Problem: at which biaxial strain in the (0001) plane does the density of W4Se5S3 (P3m1) reach 8.869 g/cm³, to within 0.030 g/cm³? We answer this with PBE+D3(BJ) calculations in GPAW. Keep in mind that calculations are available only at -2, -1, 0, +1 and +2 %, so the answer has to be one of these settings.

Starting at 0 %, we find 8.997 g/cm³. So far the result is too high. Recall that stretching a crystal usually lowers its density. Following that, we try +2 % next and obtain 8.709 g/cm³. Drawing a straight line through the last two results, we expect the target at about +0.9 %. The nearest setting we can use is +1 %, and it gives 8.850 g/cm³. This is within the tolerance, so the search stops here.